Search over biaxial strain in the (001) plane for a given density in LaAlGe (I4_1md)

Calculations with revPBE+D3(BJ) in Quantum ESPRESSO serve to determine the biaxial strain in the (001) plane at which LaAlGe (I4_1md) reaches a density of 5.57 g/cm³, within 0.01 g/cm³. The accessible settings are limited to 0, +1.2, +2.4 and +3.6 %, and no intermediate values can be run.

A first run at 0 % yields 5.86 g/cm³. Because stretching a crystal usually lowers its density, a value that is too high indicates which side to search next. The choice is +1.2 %, giving 5.76 g/cm³. Using a straight line through the last two runs, the estimate is about +3.5 %. The nearest setting, +3.6 %, yields 5.57 g/cm³. Here the result falls within the tolerance, which concludes the search.